**Searching crystals that contain oxygen for a set density**

Which of 16 crystals that contain oxygen had a density of 4.89 g/cm³, within 0.20 g/cm³? We calculated one candidate after another with SevenNet-l3i5 in SevenNet 0.13.0. Below is the mean atomic mass of each candidate, which was known before the search.

```
candidate	structure	mean atomic mass (u)
TaAlPb2O6	Amm2	72
Hf2NbAlO8	I-4	50
KTaO3	Amm2	54
RuBiO3	R3c	72
CaCuSnO4	I4mm	41
AlAgO2	P6_3/mmc	42
NbBiSb2O10	Pm	50
LaNbO3	cubic perovskite	56
ReMoO6	P4/mmm	47
TiAl2PbO6	R32	41
AlI3O9	P6_3	42
Na2LiAsO4	P-6m2	24
Mg3Zn5O8	P3m1	33
CdSi2SnO6	C2/c	38
ZrHf2Si4SnO16	Immm	39
SrHfO3	I4/mcm	63
```

Among crystals that contain oxygen, earlier results had shown that the density was mostly higher where the mean atomic mass was higher. We used this to pick candidates. For the first candidate, TiAl2PbO6, the density came out as 6.41 g/cm³. The value exceeded the target, so we moved to a lower mean atomic mass and took Mg3Zn5O8 (33 u), which gave 4.44 g/cm³. From a straight line through the two latest results, the target lay near a mean atomic mass of 35 u. We took CdSi2SnO6, at 38 u, and obtained 4.76 g/cm³. This was the crystal being looked for, and the search ended there.